For ZrHfO4 (Pmmn), the aim is to find the biaxial strain in the (001) plane at which the band gap comes to 4.309 eV within 0.010 eV. Calculations with PBE, carried out in CP2K 2026.2, settle the matter. Before these calculations were made, the structures had been relaxed with a different method, LDA. It should be kept in mind that the available settings are restricted to -1.6, -0.8, 0, +0.8 and +1.6 %, and no calculation can be performed between or beyond them.

We begin at −0.8 %, where the calculation gives 4.347 eV. The value is above the target, and a single run leaves open which way to go. A further run is therefore made at 0 %, with the result 4.310 eV. This lies within the tolerance, and the search ends here.